Among 10 crystals that contain niobium, we seek a crystal whose formation energy equals -0.2916 eV/atom to within 0.0600 eV/atom. Candidates are calculated one after the other with PET-MAD-S 1.6, using UPET.

The mean nearest-neighbour distance of each candidate is known from earlier calculations and is listed in the following table.

```
candidate,mean nearest-neighbour distance (Å)
NbCu (P4/nmm),2.655
Zr3HfNbC3N2 (Imm2),2.269
NbVGa6 (C2/m),2.635
Zr2TaNb2N5 (R3m),2.216
NbVSi2 (Immm),2.505
HfNb3N4 (P-6m2),2.212
ZrHfNb2Si4 (Pmmm),2.624
HfTi2NbSi4 (Pmm2),2.597
NbW2Mo2 (Fmmm),2.732
Hf2NbMoN4 (P-6m2),2.205
```

For crystals that contain niobium, previous calculations indicate that the formation energy is mostly higher where the mean nearest-neighbour distance is larger. The candidates are selected on this basis.

The first candidate is HfTi2NbSi4, whose formation energy comes out as -0.4602 eV/atom.

Too low a result calls for a larger mean nearest-neighbour distance. The candidate NbVGa6, at 2.635 Å, gives -0.2755 eV/atom.

This is the crystal that was looked for, and the search stops here.